Using MACE at the MACE-MPA-0 level, we search for the biaxial strain in the (001) plane that brings the mean nearest-neighbour distance of SiO2 (C2) to 1.634 Å within 0.001 Å. Runs are available at -1.5, 0, +1.5 and +3 % and at no intermediate values.

The first run, at 0 %, gives 1.628 Å. Physical reasoning sets the next step: stretching a crystal usually moves its atoms apart. As the value is too low, the search continues at +1.5 % and obtains 1.631 Å. Following a straight line through the latest pair of runs points to roughly +3.0 %. The calculation at +3 % returns 1.634 Å. This value is within the tolerance, and the search stops here after three runs.